The question is which of 11 crystals that contain aluminium has an effective electron mass of 0.12 mₑ, within 0.02 mₑ. The effective electron mass is calculated for one candidate at a time with PBE in SIESTA. The band gap of every candidate is known from earlier calculations. It is listed below.

| candidate | structure | band gap (eV) |
|---|---|---|
| Al3InO6 | Cm | 3.0 |
| AlIn2AsP2 | I-4m2 | 0.8 |
| AlPO4 | C222_1 | 5.3 |
| La2YAlO6 | P4/mmm | 1.9 |
| YAlIn2O6 | R3 | 2.0 |
| ScZn2Al3O8 | R-3m | 3.5 |
| Al2In3P5 | Imm2 | 1.3 |
| Zn2AlGa2InO8 | C2/m | 2.0 |
| Al4As3P | P-43m | 1.4 |
| Sc2AlGaO6 | P-6m2 | 2.9 |
| ZnAl2Ga2CdO8 | C2/m | 1.6 |

Earlier results for crystals that contain aluminium show a trend. Those with a larger band gap mostly have a larger effective electron mass. This guides the choice of candidate.

First, La2YAlO6 is calculated. It gives 0.71 mₑ.

The target is lower. Hence AlIn2AsP2 is tried, whose band gap is smaller at 0.8 eV. Its value is 0.07 mₑ.

The linear estimate from the last two results is a band gap of roughly 0.9 eV. Al2In3P5, with 1.3 eV, is the closest of those left, and its result is 0.12 mₑ.

This crystal is the one that was looked for.